Which of 8 crystals that contain silicon reaches a basal-plane phonon-limited electron mobility at 300 K of 339.9 cm²/(V s), within 30.0 cm²/(V s)? We answer this with PBEsol in Quantum ESPRESSO, calculating one candidate at a time. Mobilities combine HSE06 bands (VASP) with GGA electron–phonon couplings (Quantum ESPRESSO).

Earlier calculations give the effective electron mass of each candidate, listed below.

\begin{tabular}{lrr}
\hline
candidate & structure & electron mass (mₑ) \\
\hline
SiC & P-6m2 & 0.38 \\
SiC & wurtzite & 0.35 \\
ZnSiN2 & P3m1 & 0.24 \\
BaAlSiH & P3m1 & 0.27 \\
TiSiC2 & P-4m2 & 0.50 \\
SiS2 & I-42d & 0.50 \\
SiO2 & rutile & 0.44 \\
ZnSiN2 & R3m & 0.23 \\
\hline
\end{tabular}

Earlier results for crystals that contain silicon show that those with a larger effective electron mass mostly have a lower basal-plane phonon-limited electron mobility at 300 K. This guides the choice among the candidates.

First, we calculate ZnSiN2 (R3m) and obtain 923.8 cm²/(V s). The result exceeds the target. We pick SiC (P-6m2), with a larger effective electron mass of 0.38 mₑ, and obtain 917.4 cm²/(V s). Since the value is too high, we move to a larger effective electron mass and calculate TiSiC2 (0.50 mₑ), which yields 290.0 cm²/(V s). The result falls short of the target. We pick SiO2, with a smaller effective electron mass of 0.44 mₑ, and obtain 340.0 cm²/(V s). The result falls within the tolerance of the target, so this crystal is the one sought, found after four runs.